# Matching a target effective electron mass within crystals that contain aluminium

The target is an effective electron mass of 0.40 mₑ, within 0.02 mₑ, among 8 crystals that contain aluminium. We evaluate the candidates singly with mBJ in VASP 6.6.1. A relaxation with r2SCAN precedes these calculations and fixes the structures.

The following table collects the band gap of the candidates, taken from earlier calculations.

\begin{tabular}{lrr}
\hline
candidate & structure & band gap (eV) \\
\hline
SrHfAl2O6 & R32 & 5.122 \\
NaAlSiO4 & P6\_3 & 7.719 \\
Al3GaPN3 & Pm & 1.373 \\
CaAlPO & P6\_3mc & 3.319 \\
YSc2AlO6 & P-6m2 & 5.226 \\
Sc3Al3B2N8 & Pm & 3.009 \\
LuScAlInO6 & R3 & 5.356 \\
AlSbO3 & cubic perovskite & 1.804 \\
\hline
\end{tabular}

The choice follows a trend in earlier results for crystals that contain aluminium: a larger band gap usually comes with a larger effective electron mass.

1. The search starts with LuScAlInO6 and yields 0.54 mₑ.
2. Since the value lies above the target, we choose a smaller band gap and calculate CaAlPO (3.319 eV), which gives 0.40 mₑ.

It is the crystal the search is after, so no further candidate is checked.